Target: a volume per atom of 13.332 Å³ ± 0.040 Å³ for TiAlCoMo (Pmmm), by adjusting the biaxial strain in the (010) plane. Calculations: r2SCAN+rVV10, VASP. Runs are only possible at the settings -3, -1.5, 0, +1.5 and +3 %.

We start at 0 % and obtain 13.742 Å³. The current result is too high, and stretching a crystal usually gives it more volume. The search therefore moves to −1.5 % and obtains 13.519 Å³. A straight line through the last two runs reaches the target at about −2.8 %. The nearest available setting is −3 %, which gives 13.316 Å³. The run at −3 % gives 13.316 Å³, which meets the target of 13.332 Å³. In total this needed three runs.